The question is which of 11 crystals of space group Pmm2 that contain arsenic reaches a lattice parameter a of 4.231 Å, to within 0.020 Å. Each candidate is calculated in turn using r2SCAN+D3(BJ) in GPAW.

For every candidate, the mean atomic mass is known beforehand, as shown below.

```
candidate	mean atomic mass (u)
Al5GaAs3P3	43.5
Al4As3P	45.5
GaInBiAs	117.1
AlGaSbAs	73.3
GaTlAsP	95.0
Ca3AsP	45.2
AlInSbAs	84.6
Al5GaAs6	54.5
AlIn3As4	83.9
AlInAsP	61.9
AlBAs2	46.9
```

Among crystals of space group Pmm2 that contain arsenic, a higher mean atomic mass has mostly come with a larger lattice parameter a in earlier results. The search used this to decide which candidate to try.

Starting with AlInSbAs, the calculated lattice parameter a is 4.281 Å. Too high, so a crystal with a lower mean atomic mass is tried: AlIn3As4, at 83.9 u, which gives 4.217 Å. This crystal is therefore the one the search was looking for.